We had 10 crystals of space group P3m1 that contain phosphorus and wanted one with an elastic constant C13 of 47.52 GPa, give or take 0.90 GPa. Each candidate took its own SevenNet-0 calculation in SevenNet, one after the other. Here is the mean nearest-neighbour distance for each candidate, as known from earlier calculations.

```
candidate	mean nearest-neighbour distance (Å)
AlB3P2N2	1.7798
AlTlAsP	2.5087
AlInAsP	2.4940
Al4Bi2SbP	2.6066
AlGaInP3	2.4142
In2SbP	2.6540
AlGa2P3	2.3827
EuZn2AsP	2.6074
Li3LaAsP	2.6612
Al3AsP2	2.3897
```

Earlier results for crystals of space group P3m1 that contain phosphorus showed that those with a larger mean nearest-neighbour distance mostly had a lower elastic constant C13. We used that to guide the choice.

1. The search began with AlTlAsP, at 42.26 GPa.
2. That was too low, so the next crystal had a smaller mean nearest-neighbour distance. It was AlInAsP, with 2.4940 Å, and it gave 42.77 GPa.
3. To bring the value up, the next pick had a smaller mean nearest-neighbour distance. It was AlGaInP3, whose mean nearest-neighbour distance was 2.4142 Å, and the result was 47.74 GPa.

That result met the target, and we were done after three runs.